Among 9 crystals of space group Cm, the aim is a formation energy of -0.506 eV/atom (tolerance 0.030 eV/atom). Candidates are calculated one by one using PBE+D3(BJ) in the unnamed plane-wave code. For all candidates, the mean atomic mass is available beforehand:

<table>
<tr><th>candidate</th><th>mean atomic mass (u)</th></tr>
<tr><td>InBi2SbTe6</td><td>142</td></tr>
<tr><td>MoSeS</td><td>69</td></tr>
<tr><td>NbWSe4</td><td>99</td></tr>
<tr><td>PtSeS</td><td>102</td></tr>
<tr><td>NbWTe4</td><td>131</td></tr>
<tr><td>In6Se5S</td><td>93</td></tr>
<tr><td>NbWS4</td><td>67</td></tr>
<tr><td>NbSnSe2S2</td><td>72</td></tr>
<tr><td>Bi2As2Te3Se3</td><td>119</td></tr>
</table>

For crystals of space group Cm, a higher formation energy has mostly been found together with a higher mean atomic mass, and the selection relies on this.

The first candidate is InBi2SbTe6, with a formation energy of -0.200 eV/atom. The result exceeds the target. We turn to Bi2As2Te3Se3, whose mean atomic mass is lower at 119 u, and obtain -0.105 eV/atom. The rule of thumb fails for Bi2As2Te3Se3, whose result moved away from the target. The mean atomic mass alone does not decide the outcome. To lower the result, the search moves to a lower mean atomic mass with In6Se5S (93 u), which gives -0.496 eV/atom. After three runs, this crystal is identified as the one sought.